Among 10 crystals of space group I-4, the workflow searches for one with an effective hole mass of 0.29 mₑ within 0.01 mₑ. The effective hole mass is obtained from r2SCAN calculations in VASP, one candidate at a time.

The following table gives the band gap of the candidates, as obtained in earlier calculations.

| candidate | band gap (eV) |
|---|---|
| Ga2CuAuS4 | 0.809 |
| Zn2SiSnSb4 | 0.550 |
| BPSe4 | 1.502 |
| Be2GeSnP4 | 1.183 |
| Ga4InAs5 | 0.723 |
| CdCuAgI4 | 1.800 |
| Al4SeC2S | 1.866 |
| GaInHgSe4 | 1.213 |
| In2HgTe4 | 0.948 |
| Ga2HgSe4 | 1.381 |

The choice of candidates is guided by earlier results for crystals of space group I-4: there, a larger band gap mostly comes with a larger effective hole mass.

The first calculation is for CdCuAgI4. Its effective hole mass comes out as 0.75 mₑ. The last result exceeds the target, so Ga4InAs5 is calculated next, with a smaller band gap of 0.723 eV. It gives 0.10 mₑ. By a straight line through the two latest results, the target lies near a band gap of 1.038 eV. So next is In2HgTe4, at 0.948 eV: 0.21 mₑ. The last two results, joined by a straight line, meet the target at a band gap of about 1.112 eV. Of the remaining crystals, Be2GeSnP4 (1.183 eV) is closest. It gives 0.25 mₑ. From the last two points, a straight line predicts a band gap of roughly 1.418 eV. The nearest remaining crystal is Ga2HgSe4, with 1.381 eV. It yields 0.29 mₑ. This value matches 0.29 mₑ within the tolerance, so this crystal is the one that was looked for.